The aim is to find the pressure at which the maximum atomic spin moment of LaMnSbO (P4/nmm) reaches 4.03 μB, to within 0.01 μB. Calculations with r2SCAN in the unnamed code are used for this. The available settings are limited to 0, 2, 4 and 6 GPa.

First run: 4.07 μB at 0 GPa. The search began at one end of the range, where the value came out too high. Moving to the only side left, 2 GPa gives 4.03 μB. With 4.03 μB at 2 GPa, the target of 4.03 μB is reached after two runs.